This page records a search among 15 crystals of space group R3m that contain sulfur for a Debye temperature of 273.5 K, within 4.0 K. Each candidate is calculated in turn with Stillinger-Weber in LAMMPS 22 Jul 2025. For each candidate, the mean atomic mass is known beforehand. These values are listed here.

| candidate | mean atomic mass (u) |
|---|---|
| Zn4HgS5 | 62 |
| Zn5SeS4 | 53 |
| Zn4HgSe2S3 | 72 |
| ZnCd4Te3S2 | 96 |
| Zn3Hg2S5 | 76 |
| Zn2Cd3Se2S3 | 72 |
| Zn2Hg2SeS3 | 88 |
| Cd4HgS5 | 81 |
| ZnCd3Se3S | 84 |
| Zn4CdS5 | 53 |
| Cd5Te2Se2S | 101 |
| Zn2Cd2HgS5 | 72 |
| Cd4HgSe4S | 100 |
| Cd4Te2SeS | 102 |
| Cd3HgSe3S | 101 |

For crystals of space group R3m that contain sulfur, earlier results indicate that the Debye temperature is mostly lower when the mean atomic mass is higher. This trend was applied when selecting candidates. Zn5SeS4 is calculated first, and its Debye temperature comes out as 306.1 K. With the result above the target, Zn4HgSe2S3 is calculated next, as its mean atomic mass of 72 u is higher. This yields 271.1 K. The search is complete at this point. The crystal sought is this one, found after two runs.